The aim of this numerical experiment is to find the thickness of a film with (110) faces at which the minimum direct gap of BN (zinc blende) reaches 5.00 eV, within 0.06 eV, using GLLB-SC calculations in GPAW. The geometries entering the calculations had been obtained earlier by relaxation with PBE. Only the settings 3.8, 6.4, 9 and 11.5 Å are admissible in the runs, which means that the search proceeds over these values alone.

Starting at 3.8 Å, we obtain 2.70 eV. With the first run placed at the outermost setting and its result below the target, every remaining candidate lies on one side. The next step is 9 Å, and it gives 5.13 eV. The results at 3.8 Å and 9 Å lie on opposite sides of the target. We therefore try 6.4 Å, in between, and obtain 4.97 eV. With this value inside the tolerance, the search is complete after three runs.

The following table gives every run of the procedure in the sequence in which it was performed.

| thickness (Å) | minimum direct gap (eV) |
|---|---|
| 3.8 | 2.70 |
| 9 | 5.13 |
| 6.4 | 4.97 |